Target: an ionisation energy of 5.650 eV for AlGa2AsP2 (P3m1), within 0.020 eV. The thickness of a film with (11-20) faces is varied, and each run is calculated with PBE in GPAW 26.7.0. Only the settings 3.9, 5.9, 7.8 and 9.8 Å are accessible to the calculations.

We start at 7.8 Å and obtain 5.373 eV. The value is too low. With a single run the direction is unclear, so a second run is made at 5.9 Å. It gives 5.408 eV.

The change went the right way but fell short, so the next run is at 3.9 Å, giving 5.639 eV. This satisfies the target within tolerance, and the search ends.

All runs so far, in chronological order:

| thickness (Å) | ionisation energy (eV) |
|---|---|
| 7.8 | 5.373 |
| 5.9 | 5.408 |
| 3.9 | 5.639 |